Among 9 crystals that contain protactinium, a crystal with a density of states near the Fermi level of 0.78 states/eV per atom, within 0.03 states/eV per atom, is sought. Each density of states near the Fermi level comes from an r2SCAN calculation in the unnamed plane-wave code, done one candidate after another.

From earlier calculations, the volume per atom is known for every candidate:

```
candidate            volume per atom (Å³)
PaC (rock salt)                    16.459
PaN (NiAs type)                    15.333
PaSO (half-Heusler)                18.250
PaN (wurtzite)                     18.414
PaSb2 (P4/nmm)                     27.402
PaIr3 (Cu3Au type)                 16.770
PaPt3 (P6_3/mmc)                   17.986
PaC2 (I4/mmm)                      13.338
PaN (rock salt)                    15.127
```

For crystals that contain protactinium, earlier results indicate that the density of states near the Fermi level is mostly higher where the volume per atom is larger, which informs the choice of candidate.

1. For the first candidate, PaN (NiAs type), the result is 0.95 states/eV per atom.
2. Since the result is too high, PaC2 is chosen for its smaller volume per atom (13.338 Å³). It gives 0.76 states/eV per atom.

With the target of 0.78 states/eV per atom met within the tolerance, this crystal is the one that was looked for.